This entry records a search over thickness of a film with (11-20) faces for BaSi2 (CdI2 type). The target is a work function of 2.98 eV, within 0.01 eV, and each run is a PBE calculation in GPAW. The available runs cover 6.1, 8.2, 10.2 and 12.2 Å and nothing in between.

At 6.1 Å the result is 3.20 eV. My first run used a setting at one end of the available range, and the value came out too high. That left only the settings on one side. I ran 10.2 Å next, and it gave 3.04 eV. The last step went the right way but not far enough, so I go further, to 12.2 Å. It gives 2.99 eV. That is close enough, so no further runs were needed.